Task: find which of 8 crystals of space group I4mm that contain platinum has a Young's modulus of 71.5 GPa, within 2.0 GPa. Young's modulus is calculated one candidate at a time with PET-OMAD-S in UPET.

The volume per atom of each candidate is known from earlier calculations and is listed below.

\begin{tabular}{lr}
\hline
candidate & volume per atom (Å³) \\
\hline
Pt6GeSb & 15.81 \\
Pd2Pt2SiGe3 & 15.28 \\
Pt6BiSb & 17.00 \\
PdPt3SiGe3 & 15.34 \\
LaGa3Pt & 19.52 \\
BaGa3Pt & 21.36 \\
SrGa3Pt & 20.07 \\
MgGa3Pt & 17.53 \\
\hline
\end{tabular}

Earlier results for crystals of space group I4mm that contain platinum mostly pair a larger volume per atom with a lower Young's modulus. The next candidate is chosen on that basis.

Candidate one, LaGa3Pt, yields 81.2 GPa.

SrGa3Pt follows, chosen for its larger volume per atom of 20.07 Å³. Result: 75.7 GPa.

To bring the value down, BaGa3Pt (volume per atom 21.36 Å³, so larger) is tried: 70.4 GPa.

The result lies within the tolerance, so the search stops at this crystal.